A target electronic permittivity among crystals that contain hafnium

The search asks which of 11 crystals that contain hafnium has an electronic permittivity of 6.6, within 0.1. The electronic permittivity is calculated with PBE in VASP, one candidate at a time.

The table below shows the minimum direct gap of every candidate, as known from earlier calculations.

| candidate | minimum direct gap (eV) |
|---|---|
| ZrHf3O8 (P-43m) | 4.373 |
| HfPbO3 (cubic perovskite) | 2.477 |
| MgHf2ZnO6 (R3) | 4.416 |
| HfSnO3 (cubic perovskite) | 1.795 |
| CsRbHfCl6 (F-43m) | 4.223 |
| HfTiGe2O8 (C222) | 2.909 |
| HfTiO4 (I4_1/amd) | 3.509 |
| HfSi2SnO8 (I-4m2) | 2.627 |
| SrHfTiSnO6 (F-43m) | 2.539 |
| HfO2 (fluorite) | 3.798 |
| Ca2ZrHfO6 (R3m) | 3.734 |

Among crystals that contain hafnium, earlier results indicate that a larger minimum direct gap mostly goes with a lower electronic permittivity, so the search was steered by the minimum direct gap of each candidate.

Calculating HfO2 first yields an electronic permittivity of 5.2.

The result is too low. A crystal with a smaller minimum direct gap is chosen next, namely HfSi2SnO8, with 2.627 eV, and the calculation gives 4.0.

With HfSi2SnO8, the result moved the wrong way despite the rule of thumb, so other factors besides the minimum direct gap play a part. The search is continued. To bring the value up, the search turns to HfSnO3, which has a smaller minimum direct gap of 1.795 eV. Its result is 7.4.

That result is too high, so the next candidate is a crystal with a larger minimum direct gap: HfPbO3, whose minimum direct gap is 2.477 eV. It gives 6.6.

This crystal is the one that was looked for, and the search stopped here.